Picking a crystal with a given minimum direct gap from crystals that contain silicon

Which of these 11 crystals that contain silicon reaches a minimum direct gap of 2.03 eV (within 0.20 eV)? We check one candidate after another with PBE calculations in CP2K 2026.2. From previous calculations, we already know the mean nearest-neighbour distance of every candidate. They are listed below.

```
candidate   structure  mean nearest-neighbour distance (Å)
Si5Ge3           Amm2                                2.394
Si2P2O         Cmc2_1                                1.898
LuScSi2O7          C2                                1.736
SrSiN2         P2_1/c                                1.964
Mg2SiH2O5        Imm2                                1.480
Zr3SiO8          C2/m                                1.937
Ti2Pt2SiGe      P-4m2                                2.567
ZnSiCl6           R-3                                2.283
Si11Sn             C2                                2.381
RbAlSiO4         P6_3                                1.861
Si3Ge2Sn         Imm2                                2.461
```

For crystals that contain silicon, earlier results suggest that the mean nearest-neighbour distance and the minimum direct gap tend to move in opposite directions: a larger mean nearest-neighbour distance mostly means a smaller minimum direct gap. That guides which candidate to try. First up is Zr3SiO8, with a minimum direct gap of 2.41 eV. Too high, so the next candidate should have a larger mean nearest-neighbour distance. We take SrSiN2 (1.964 Å) and get 3.06 eV. For SrSiN2, the value went the wrong way despite the rule of thumb. Clearly the mean nearest-neighbour distance does not tell the whole story, but we keep going. To bring the value down, we choose a crystal with a larger mean nearest-neighbour distance, namely ZnSiCl6 (2.283 Å). The result is 2.11 eV. This is close enough to the target of 2.03 eV, so the search ends with this crystal after three runs.